Biaxial strain in the (010) plane as a control on the maximum zone-centre phonon frequency without LO shift of ThOs2B2 (Fddd)

We ask at which biaxial strain in the (010) plane the maximum zone-centre phonon frequency without LO shift of ThOs2B2 (Fddd) reaches 777.28 cm⁻¹, within 2.00 cm⁻¹, and answer this with calculations using r2SCAN in the unnamed code. Runs are available at 0, +0.5, +1 and +1.5 % and at no other settings.

We begin at 0 % and obtain 804.26 cm⁻¹. With the first run at the edge of the range and its value too high, every remaining candidate lies on one side. The search turns to +1 % and obtains 777.92 cm⁻¹. With this result inside the tolerance, the search concludes.